We want a crystal with a density of 7.60 g/cm³, within 0.10 g/cm³, from a list of 15 crystals that contain selenium. Method: rSCAN, program: VASP 6.6.1, one candidate per run.

The mean atomic mass of each candidate is already known:

```
candidate	structure	mean atomic mass (u)
Sc2SeO2	I4/mmm	40.2
SnPb3Se4	P4/mmm	132.0
Mg3SeS2	P3m1	36.0
ZnSe	P4_2/mnm	72.2
SrGa2Se4	Cccm	77.6
ZnCdSeS	P3m1	72.2
ReWMoSe9	P3m1	98.1
ZnSe	NiAs type	72.2
Sc2GeTe2Se2	R-3m	82.2
CdHgSeS	P3m1	106.0
Mg2ZnCdSeS3	Amm2	50.2
CaSe	rock salt	59.5
SrIn2Se4	Cccm	90.4
Ge2SeS	P4/mmm	64.1
Sn5SeS4	I4/mmm	80.1
```

Earlier work on crystals that contain selenium suggests a rule of thumb: where the mean atomic mass is higher, the density is mostly higher too. We follow it here.

The first run is ZnSe (P4_2/mnm), giving 5.02 g/cm³.

That falls short. Trying a higher mean atomic mass with SnPb3Se4 (132.0 u) gives 7.62 g/cm³.

This is the crystal we were looking for, found after two runs.